Among 13 crystals with the Heusler structure that contain tungsten, a crystal with a volume per atom of 13.4 Å³, within 0.2 Å³, was sought. Candidates were calculated one after another using MACE-MPA-0 in MACE. Values of mean atomic mass, available in advance for all candidates, are listed here.

<table>
<tr><th>candidate</th><th>mean atomic mass (u)</th></tr>
<tr><td>Al2NiW</td><td>74</td></tr>
<tr><td>AlFe2W</td><td>81</td></tr>
<tr><td>AlNi2W</td><td>82</td></tr>
<tr><td>NbWMo2</td><td>117</td></tr>
<tr><td>AlRu2W</td><td>103</td></tr>
<tr><td>Cd2RhW</td><td>128</td></tr>
<tr><td>TiAlW2</td><td>111</td></tr>
<tr><td>LiRu2W</td><td>98</td></tr>
<tr><td>RuWGe2</td><td>108</td></tr>
<tr><td>MnW2Si</td><td>113</td></tr>
<tr><td>AlCo2W</td><td>82</td></tr>
<tr><td>Ta2CoW</td><td>151</td></tr>
<tr><td>AlCu2W</td><td>84</td></tr>
</table>

In earlier results for crystals with the Heusler structure that contain tungsten, a larger volume per atom was mostly found where the mean atomic mass was higher. This trend guided the search. For the first candidate, Cd2RhW, the calculated volume per atom was 17.6 Å³. To bring the value down toward the target, Al2NiW was taken next for its lower mean atomic mass of 74 u. The result was 13.5 Å³. This crystal was accepted as the one sought, which ended the search.